Which of these 9 crystals of three elements has a mean nearest-neighbour distance of 1.5309 Å, within 0.0500 Å? We calculate the mean nearest-neighbour distance with LDA in CP2K, one candidate at a time.

Here are the candidates together with their known mean atomic mass.

```
candidate,mean atomic mass (u)
BiVO4 (I4_1/amd),54.0
B4PN3 (Pmm2),14.5
KAgBr2 (P4/mmm),76.7
Hg4Te3Se (Pmm2),158.0
Si2SnC3 (I-4m2),35.2
AlB2N3 (I-4m2),15.1
Al2GeC (P6_3/mmc),34.7
Ge2SiN4 (Pm),32.8
Pb4Te3Se (Pm-3m),161.3
```

Earlier results for crystals of three elements show that those with a higher mean atomic mass mostly have a larger mean nearest-neighbour distance. We use this to guide the choice.

We begin with Si2SnC3, which gives 1.9291 Å. To bring the result down, we pick a crystal with a lower mean atomic mass, namely B4PN3 at 14.5 u. The calculation gives 1.5028 Å. This crystal is the one we were looking for, since its result lies within the tolerance of the target.